Which of 11 crystals of four elements has a volume per atom of 24.45 Å³, within 0.60 Å³? This is found by calculations with PET-OMAD-S in UPET 0.3.1, one candidate at a time.

The table below gives the known mean atomic mass of every candidate.

```
candidate             mean atomic mass (u)
AlGa2Sb2P (P3m1)                      73.5
NaTi2PC (P4mm)                        32.3
AlInAsP (P3m1)                        61.9
Al8Co3Ni4Rh (P4/mmm)                  45.6
Sc10GaInN12 (C2/m)                    33.4
AlTlPN (Pmc2_1)                       69.1
LiNb2HO6 (R3)                         29.0
GaInAsP (I2_12_12_1)                  72.6
ZrWH2O6 (R-3)                         37.3
MgAg2SnTe4 (I-42m)                   108.6
AlGa7As6N2 (R3)                       62.0
```

Earlier results are available for crystals of four elements. They show that those with a higher mean atomic mass mostly have a larger volume per atom, and the candidates are chosen accordingly.

The search begins with Al8Co3Ni4Rh. It gives 11.74 Å³.

The value is too low. The next candidate, GaInAsP, has a higher mean atomic mass (72.6 u). For it, 23.98 Å³ is obtained.

This crystal meets the requirement. The search is finished after two runs.